**Selecting among silicon-doped crystals a crystal with a chosen maximum gap near the Fermi level**

The task is to find, among 10 silicon-doped crystals, a crystal whose maximum gap near the Fermi level is 0.99 eV, allowing a deviation of 0.04 eV. We calculate the candidates one after another with LDA in VASP 6.6.1.

The following table gives the distance to the site's neighbours for every candidate. These values were obtained in earlier calculations.

| candidate | crystal structure | defect | mean distance to neighbours (Å) |
|---|---|---|---|
| Ga4AsP3 | P-4m2 | Si-doped, cell of 32 atoms | 2.27 |
| GaAlN2 | P-4m2 | Si-doped, cell of 32 atoms | 2.25 |
| Mg2AlGa3O8 | Imm2 | Si-doped, cell of 28 atoms | 1.82 |
| AlInAsP | R3m | Si-doped, cell of 28 atoms | 2.33 |
| Al3SbAsP | P3m1 | Si-doped, cell of 24 atoms | 2.41 |
| Al2SbAs | R3m | Si-doped, +1.5% biaxial strain in the (0001) plane, cell of 28 atoms | 2.53 |
| Al5GaSb6 | P3m1 | Si-doped, cell of 36 atoms | 2.63 |
| Al4InSbAs4 | Imm2 | Si-doped, cell of 30 atoms | 2.51 |
| GaIn3O6 | R3 | Si-doped, cell of 40 atoms | 1.84 |
| Al4Ga2As5P | P3m1 | Si-doped, cell of 36 atoms | 2.40 |

Within silicon-doped crystals, earlier results show that the maximum gap near the Fermi level is mostly smaller when the distance to the site's neighbours is larger. This observation guides the choice that follows. Our starting candidate is Si-doped Al2SbAs, whose maximum gap near the Fermi level is found to be 0.52 eV. This is too low, so we next choose a crystal with a smaller distance to the site's neighbours: Si-doped AlInAsP, whose distance to the site's neighbours is 2.33 Å. It gives 0.97 eV. This crystal therefore meets the target of 0.99 eV, and the search is complete. It took two runs.